## Searching crystals of two elements for a given band gap

We're looking among 10 crystals of two elements for one with a band gap of 6.48 eV, to within 0.10 eV. We work through them one by one, using r2SCAN+rVV10 in the unnamed plane-wave code. What we do know up front is the mean atomic mass of every candidate:

```json
[
  {"candidate": "AlN", "structure": "zinc blende", "mean atomic mass (u)": 20.49},
  {"candidate": "LaN", "structure": "P4/nmm", "mean atomic mass (u)": 76.46},
  {"candidate": "SnO2", "structure": "I4_1/amd", "mean atomic mass (u)": 50.24},
  {"candidate": "GaSe", "structure": "R3m", "mean atomic mass (u)": 74.35},
  {"candidate": "SiO2", "structure": "Cmc2_1", "mean atomic mass (u)": 20.03},
  {"candidate": "SnSe", "structure": "Fm-3m", "mean atomic mass (u)": 98.84},
  {"candidate": "InP", "structure": "zinc blende", "mean atomic mass (u)": 72.90},
  {"candidate": "Al4C3", "structure": "R-3m", "mean atomic mass (u)": 20.57},
  {"candidate": "NiI2", "structure": "R-3m", "mean atomic mass (u)": 104.16},
  {"candidate": "PbSe", "structure": "Cmcm", "mean atomic mass (u)": 143.09}
]
```

For crystals of two elements, a higher mean atomic mass has mostly gone with a smaller band gap in earlier results, so that's a useful guide here.

The first candidate is NiI2, which gives 0.93 eV. Too low. Next is SiO2, whose mean atomic mass is lower at 20.03 u, and it gives 6.44 eV. That's within the tolerance of the target, so we have found our crystal.